Screening of crystals of two elements for a chosen band gap

One at a time, 10 crystals of two elements are calculated with mTASK in VASP 6.6.1 until one gives a band gap of 3.0 eV within 0.1 eV. Crystal structures were relaxed beforehand with r2SCAN+D3(BJ).

The table below lists the known mean atomic mass of every candidate.

```json
[
  {"candidate": "HgSe", "structure": "Pnma", "mean atomic mass (u)": 139.78},
  {"candidate": "SiF4", "structure": "C2/c", "mean atomic mass (u)": 20.82},
  {"candidate": "SnS2", "structure": "R-3m", "mean atomic mass (u)": 60.94},
  {"candidate": "MoTe2", "structure": "P2_1/m", "mean atomic mass (u)": 117.05},
  {"candidate": "CS2", "structure": "Pnma", "mean atomic mass (u)": 25.38},
  {"candidate": "SnO", "structure": "Pmn2_1", "mean atomic mass (u)": 67.35},
  {"candidate": "GaSe", "structure": "P6_3/mmc", "mean atomic mass (u)": 74.35},
  {"candidate": "HgS", "structure": "Pnma", "mean atomic mass (u)": 116.33},
  {"candidate": "BSe", "structure": "P-3m1", "mean atomic mass (u)": 44.89},
  {"candidate": "SnF4", "structure": "C2/c", "mean atomic mass (u)": 38.94}
]
```

For crystals of two elements, earlier results show that a higher mean atomic mass mostly goes with a smaller band gap. This trend guides the choice of the next candidate.

The calculation for MoTe2 comes first and returns 0.0 eV. A lower mean atomic mass is needed, and GaSe (74.35 u) is calculated next, returning 2.3 eV. Linear estimation from the latest pair suggests a mean atomic mass near 61.35 u, so SnS2 (60.94 u) is next, yielding 2.4 eV. Next is BSe, whose mean atomic mass of 44.89 u is lower. Its result is 3.0 eV. The result matches the target of 3.0 eV, so this crystal is the one sought.